Setting the lattice parameter a of Al3GaO6 (R3) by varying the share of Al replaced by Sc

Which share of Al replaced by Sc gives Al3GaO6 (R3) a lattice parameter a of 5.30 Å, within 0.02 Å? We address this with SevenNet-l3i5 calculations in SevenNet. Calculations are available only at 0, 33.3, 66.7 and 100 %.

At 33.3 %, the first calculation yields 5.02 Å. The result lies below the target. A second run at 66.7 % is needed to find the direction. It yields 5.17 Å. A linear estimate from the last two runs points to about 96 %. We run the closest available setting, 100 %. This yields 5.29 Å. This agrees with the target within the tolerance, and the search ends.

A complete list of runs, in order of execution, follows.

| share replaced (%) | a (Å) |
|---|---|
| 33.3 | 5.02 |
| 66.7 | 5.17 |
| 100 | 5.29 |